We want the strain along [010] under uniaxial stress at which the density of AlGa3In2P6 (Cm) reaches 4.10 g/cm³, within 0.01 g/cm³, and we find it with PBEsol calculations in Quantum ESPRESSO 7.5. The settings we can actually compute are -3, -1.5, 0, +1.5 and +3 %, and that is the full list.

We begin with +3 %, which gives 4.07 g/cm³. Right now we are too low. Here the physics helps: stretching a crystal usually lowers its density. That points us to 0 %, which gives 4.13 g/cm³.

If we draw a straight line through the last two points, it reaches the target near +1.5 %. We run the closest available setting, +1.5 %, and get 4.10 g/cm³. We now hit 4.10 g/cm³ within the tolerance, which finishes the search after three runs.